# Picking a crystal from germanium vacancies in crystals that contain germanium by its defect formation energy

Which of 13 germanium vacancies in crystals that contain germanium had a defect formation energy of 3.967 eV, within 0.200 eV? To find out, we calculated the defect formation energy of one candidate at a time, using MACE-MPA-0 in MACE 0.3.16. The outward shift of the neighbours of each candidate was already known from earlier calculations. We listed these values in the table below.

```
candidate  crystal structure                                       defect  mean outward shift of neighbours (Å)
W2Si3Ge                 Amm2                 Ge vacancy, cell of 35 atoms                                 −0.03
Si3Ge6Sn                 R3m   Ge vacancy (site 4 of 6), cell of 29 atoms                                 −0.35
Ge4SeS7                  R3m   Ge vacancy (next to 6 S), cell of 23 atoms                                  0.16
Si5Ge6Sn                  Cm   Ge vacancy (site 4 of 6), cell of 35 atoms                                 −0.60
Si11Ge3                  R3m  Ge vacancy (next to 4 Ge), cell of 41 atoms                                 −0.37
Nb3Ge                  Pm-3n                 Ge vacancy, cell of 31 atoms                                  0.02
Ge3N4                  Fd-3m   Ge vacancy (6-fold site), cell of 27 atoms                                  0.16
GeH                        –          Ge vacancy, sheet, cell of 35 atoms                                 −2.00
MgGa2GeN4                I-4                 Ge vacancy, cell of 39 atoms                                  0.20
Ge3Sn3N8                 P-6                 Ge vacancy, cell of 27 atoms                                  0.54
V6GaGe                  Pm-3                 Ge vacancy, cell of 31 atoms                                 −0.04
Ti5Ge3O             P6_3/mcm                 Ge vacancy, cell of 35 atoms                                 −0.03
Si8Ge3Sn                P3m1   Ge vacancy (site 2 of 3), cell of 35 atoms                                 −0.24
```

We used a trend seen in earlier results for germanium vacancies in crystals that contain germanium: those with a larger outward shift of the neighbours mostly had a higher defect formation energy. This guided which candidate we picked.

We started with the Ge vacancy in MgGa2GeN4. Its defect formation energy was 8.421 eV. Too high. We moved to a crystal with a smaller outward shift of the neighbours and chose the Ge vacancy in Si5Ge6Sn, at −0.60 Å. Its result was 1.872 eV. A straight line through the last two results put the target at an outward shift of the neighbours of about −0.34 Å. Of the candidates left, the Ge vacancy in Si3Ge6Sn came nearest (−0.35 Å), and it gave 2.285 eV. The result was below the target. We therefore picked the Ge vacancy in Ge4SeS7, with a larger outward shift of the neighbours of 0.16 Å, and got 4.224 eV. A straight line through the last two results gave about 0.09 Å for the outward shift of the neighbours we needed. The closest candidate still available was the Ge vacancy in Nb3Ge, at 0.02 Å, and it gave 4.031 eV. The value lay within the tolerance, so this crystal was the one, and the search was complete after five runs.